The aim was a transverse strain of −0.7 % for Zn2Hg2TeSe3 (Pm), within 0.1 %, by adjusting the strain along [100] under uniaxial stress. All runs were PBEsol calculations in the unnamed plane-wave code. The set-up only allows runs at -2.4, -1.2, +1.2 and +2.4 %, so I can't check any intermediate values.

A first calculation at +1.2 % came out at −0.4 %. So far the value had come out too high. As a crystal that is stretched in one direction usually shrinks across it, the sensible next step was +2.4 %, and that run gave −0.8 %. That falls within the tolerance, so no further runs were needed. Interpolating between the runs, exactly −0.7 % would be reached at about +2.10 %.